The goal is to find the biaxial strain in its plane at which the density of states near the Fermi level of HfVS4 (single layer) comes to 0.50 states/eV per atom, give or take 0.01 states/eV per atom. The tool for this is PBEsol, run in VASP. The calculations could be run only at 0, +1, +2 and +4 %.

We start at 0 %. The result is 0.47 states/eV per atom. Starting at one end of the range gave a value below the target. The search can now only go in one direction. It continues with +2 %. The result there is 0.51 states/eV per atom. The value at +2 % is 0.51 states/eV per atom, close enough to 0.50 states/eV per atom. The whole search needed two runs.